# Searching crystals that contain germanium for a chosen bulk modulus

In this example, the question is which of 13 crystals that contain germanium has a bulk modulus of 157.3 GPa, within 6.0 GPa. We calculate the bulk modulus for one candidate at a time, using PBEsol in the unnamed code. Earlier calculations give the mean nearest-neighbour distance of each candidate, listed in the table below.

```
candidate           mean nearest-neighbour distance (Å)
Ti3NbSi2Ge2 (Pmmm)                               2.5950
SiGe2Sn3 (P3m1)                                  2.6216
Ni6SiGe2 (P-62m)                                 2.3272
Si3GeSn2N8 (Cc)                                  1.7847
Si3Ge2SnN8 (Cc)                                  1.7706
Ti3MoGe2 (P-3m1)                                 2.5974
BaGe5 (P6/mmm)                                   2.7611
Ti3WSi2Ge2 (Pmmm)                                2.5679
Si4GeC5 (P3m1)                                   1.8937
Si3Ge3N8 (Cc)                                    1.7595
Ti6SiGe2 (P-62m)                                 2.5783
Ge3Sn3N8 (Imm2)                                  1.9962
Ti3TaSi2Ge2 (Pmmm)                               2.5930
```

Since earlier results for crystals that contain germanium show that a larger mean nearest-neighbour distance mostly comes with a lower bulk modulus, the mean nearest-neighbour distance gives us a hint about where to look. We begin with Ge3Sn3N8. Its calculated bulk modulus is 195.8 GPa. The value lies above the target. A crystal with a larger mean nearest-neighbour distance is therefore next: Ni6SiGe2, whose mean nearest-neighbour distance is 2.3272 Å. It gives 187.3 GPa. That is too high, so next is a crystal with a larger mean nearest-neighbour distance: Ti6SiGe2, at 2.5783 Å. It gives 144.4 GPa. Using a straight line through the two latest results, the estimate is a mean nearest-neighbour distance of about 2.5028 Å. Of the candidates left, Ti3WSi2Ge2 (2.5679 Å) is closest, and its result is 154.5 GPa. With 154.5 GPa, Ti3WSi2Ge2 meets the target of 157.3 GPa. The search took four runs.